A wanted volume per atom among crystals of space group Pmm2

Question: which of 10 crystals of space group Pmm2 reaches a volume per atom of 25.5 Å³, within 0.5 Å³? Candidates are taken one by one and calculated with r2SCAN+rVV10 in VASP.

We already have the mean atomic mass for all candidates, as listed here.

```
candidate,mean atomic mass (u)
Ta2WMoP4,96
Ta2NbVC4,69
GaInSbAs,95
TaMoSn2S8,64
Ca2TaBiO6,57
Si7C9,19
ReW2MoTe8,139
ReMo3S8,61
ReMo3Te8,125
ReMo3Se8,92
```

Among crystals of space group Pmm2, a higher mean atomic mass has mostly gone with a larger volume per atom in earlier results. The search uses this to pick candidates.

For ReMo3S8, the first candidate, the result is 18.0 Å³. That is below the target, so the next candidate has a higher mean atomic mass: Ta2WMoP4, at 96 u. It gives 15.0 Å³. Contrary to the rule of thumb, Ta2WMoP4 lands further from the target. The mean atomic mass is clearly not all that counts. We continue. Since the value lies below the target, we take ReW2MoTe8, whose mean atomic mass is higher at 139 u. Its result is 25.8 Å³. That matches the target 25.5 Å³ within the tolerance, and the search ends after three runs.